A search over crystals of space group C2 for a chosen band gap

Here the question is which crystal among 8 crystals of space group C2 reaches a band gap of 3.7 eV, within 0.1 eV. We calculate the band gap candidate by candidate with SCAN in VASP 6.6.1. The structures entering these calculations come from an earlier relaxation with HSE06. The mean atomic mass of every candidate is known in advance and is given in the following table.

| candidate | mean atomic mass (u) |
|---|---|
| TaNb3Ga4O16 | 41 |
| Zr2HfTiS6O2 | 53 |
| Zr2HfTiS4O4 | 50 |
| Zr2HfTiS2O6 | 47 |
| AlGa3Ag4Te8 | 106 |
| AlGa3Ag4S8 | 58 |
| AlGa3Ag4Se8 | 81 |
| LaYSi2O7 | 36 |

The choice of candidates is guided by earlier results for crystals of space group C2, in which a higher mean atomic mass mostly comes with a smaller band gap.

We start with AlGa3Ag4Te8, whose band gap comes out as 0.7 eV. That falls short of the target, so we move to Zr2HfTiS6O2, which has a lower mean atomic mass of 53 u. The calculation gives 1.1 eV. The result lies below the target. Following the rule of thumb, we pick a crystal whose mean atomic mass is lower, namely LaYSi2O7 (36 u), and obtain 5.3 eV. A straight line through the last two results puts the target at a mean atomic mass of about 42 u. Of the candidates left, TaNb3Ga4O16 is closest, at 41 u. It gives 3.7 eV. This crystal is therefore the one we were looking for, and the search ends here.